Finding the biaxial strain in the (001) plane that gives CsLiSnN2 (P-4m2) a chosen volume per atom

The question now is at which biaxial strain in the (001) plane the volume per atom of CsLiSnN2 (P-4m2) reaches 18.82 Å³, to within 0.02 Å³. I answer it with PBEsol+D3(BJ) calculations in SIESTA. Keep in mind that the only settings I am able to compute are -0.5, 0, +0.5 and +1 %.

To start, I take 0 % and get 18.70 Å³. Since the value is too low and stretching a crystal usually gives it more volume, I shift to +1 %. The result there is 18.94 Å³. Drawing a straight line through the last two results, I expect the target near +0.50 %. I take the closest available setting, +0.5 %, and get 18.82 Å³. This is close enough to the target of 18.82 Å³, and the search ends after three runs.